Target mean nearest-neighbour distance of GaIn3S6 (R3): scan over biaxial strain in the (0001) plane

We searched for the biaxial strain in the (0001) plane that brought the mean nearest-neighbour distance of GaIn3S6 (R3) to 2.5124 Å, within 0.0030 Å, using PBEsol calculations in GPAW 26.7.0. The available settings were -3, -1.5, 0, +1.5 and +3 %, and no runs were made at other values.

At -3 %, the first calculation gave 2.4633 Å. The result was too low, and it is known that stretching a crystal usually moves its atoms apart. The search therefore moved to -1.5 %, which gave 2.4785 Å. A linear estimate from the last two runs put the target at about +1.8 %, so we ran at +1.5 %, the closest setting available. It gave 2.5131 Å. This was within the tolerance, and the search ended there.

Below, the runs are listed in the order they were made.

```
strain (%)  mean nearest-neighbour distance (Å)
-3                                       2.4633
-1.5                                     2.4785
1.5                                      2.5131
```